We look for the pressure that gives HgS (P3_221) a volume per atom of 21.4 Å³, to within 0.1 Å³. Each run is a PBEsol calculation in the unnamed plane-wave code. We may pick from 0, 0.3, 0.7, 3 and 5 GPa. No other setting can be run.

We start at 0 GPa. The result is 23.3 Å³. Here the result is too high. It is known that pressure lowers the volume per atom. Following this, we try 0.7 GPa. It yields 22.6 Å³. The linear estimate from the last two runs is 1.90 GPa. Nearest to that is 3 GPa, which gives 21.3 Å³. This is within the tolerance. The search ends.